Goal: a band gap of 2.132 eV (within 0.005 eV) for Sn2SeS3 (P2_1/m), to be reached by adjusting the biaxial strain in the (001) plane. All runs used PBE0@PBE in GPAW. Before these runs, the structures had been relaxed using PBE+D3(BJ). Only the settings -2.25, -1.5, -0.75 and 0 % were available for runs.

Run 1 was made at -0.75 % and gave 2.167 eV. Since the value was too high and one run gave no direction, the next run was placed at 0 %. Result: 2.190 eV. Since the last step had gone the wrong way, a run on the other side, at -1.5 %, was made next. It gave 2.134 eV. The result lay within the tolerance, so the search stopped there.

Each run described above is listed here in the order it was done.

```
strain (%)  band gap (eV)
-0.75               2.167
0                   2.190
-1.5                2.134
```